Which of these 9 single layers has an electron affinity of 4.11 eV, within 0.09 eV? I calculated the electron affinity with r2SCAN+rVV10 in VASP, one candidate at a time. Structure relaxation was done earlier with r2SCAN, and I kept those structures here.

For each candidate, the band gap from earlier calculations is as follows.

| candidate | band gap (eV) |
|---|---|
| PbBr2 | 3.15 |
| ZrTiSn2S8 | 0.48 |
| PtSnS4 | 1.46 |
| Hf3Te2Se3S | 0.39 |
| CdI2 | 3.16 |
| Hf4Te5Se3 | 0.16 |
| HfSn2Se6 | 0.66 |
| TiBr3 | 0.62 |
| ZnI2 | 3.27 |

I chose the next candidate using a trend from earlier results for single layers: where the band gap is larger, the electron affinity is mostly smaller. The first candidate is ZrTiSn2S8, and its electron affinity comes out as 6.33 eV. To bring the value down I chose CdI2, with a larger band gap (3.16 eV). It gives 3.46 eV. Below the target, so I went to a smaller band gap. PtSnS4 (1.46 eV) gives 4.96 eV. Too high. I moved to PbBr2, whose band gap is larger at 3.15 eV, and got 4.13 eV. This crystal is the match, and the search is finished after four runs.